We have 13 films that contain oxygen. We want one with an electron affinity of 5.62 eV, give or take 0.20 eV. Each candidate is calculated separately with PBE in the unnamed code.

Before we start, let us look at what is known. Earlier calculations provide the mean nearest-neighbour distance of each candidate. The table lists them.

```
candidate         crystal structure    film  mean nearest-neighbour distance (Å)
RbBiO2(001)                    C2/c  10.1 Å                                 2.28
MgZnCd2S2O2(110)               Amm2   7.0 Å                                 2.07
HgSnCO(11-20)                   R3m   7.2 Å                                 2.04
CaTiTeO2(11-20)                P3m1   3.7 Å                                 2.09
SrMoO4(001)                  I4_1/a  12.2 Å                                 1.92
Sr2ZrSnO6(100)               P4/mbm   8.7 Å                                 2.13
NaLaO2(110)                I4_1/amd  10.2 Å                                 2.30
AgReO4(001)                  I4_1/a   8.7 Å                                 1.88
HfWO4(100)                   Pmn2_1   6.1 Å                                 1.93
CaO(110)                  rock salt   3.4 Å                                 2.16
MgCuO3(0001)                    R-3   9.1 Å                                 1.93
GeO2(110)                    rutile   9.5 Å                                 1.87
Rb2SnO2(100)             P2_12_12_1   8.8 Å                                 2.34
```

The mean nearest-neighbour distance is a good guide here. For films that contain oxygen, earlier results show that a larger mean nearest-neighbour distance mostly means a smaller electron affinity. We choose candidates with this in mind. The first candidate is CaTiTeO2(11-20). Its electron affinity comes out as 3.10 eV. This falls short of the target. Next we look for a smaller mean nearest-neighbour distance. We take AgReO4(001), whose mean nearest-neighbour distance is 1.88 Å. It yields 5.06 eV. This result is too low. So we pick a crystal with a smaller mean nearest-neighbour distance. We choose GeO2(110), whose mean nearest-neighbour distance is 1.87 Å. It gives 6.43 eV. This search ends without finding the wanted crystal. The results so far narrow the mean nearest-neighbour distance down to a range. The search rule narrows it in the same way. That range runs from 1.87 Å to 1.88 Å. No untried candidate has a mean nearest-neighbour distance inside it. The closest we came was AgReO4(001), at 5.06 eV.